Target: a density of 6.000 g/cm³ for SrCeO3 (P3m1), within 0.010 g/cm³. Setting to vary: biaxial strain in the (0001) plane. Each value is calculated with r2SCAN in the unnamed plane-wave code. Only -3, -2, -1 and 0 % can be used as settings.

Starting at 0 % gives 5.970 g/cm³.

We try -1 % next, because the value is too low and stretching a crystal usually lowers its density. The run gives 6.024 g/cm³.

No setting meets the target. -1 % and 0 % are neighbours, and 6.000 g/cm³ lies between their results. Neither result is within the tolerance. The closest is -1 %, with 6.024 g/cm³. A straight line between the two results reaches 6.000 g/cm³ at about -0.6 %.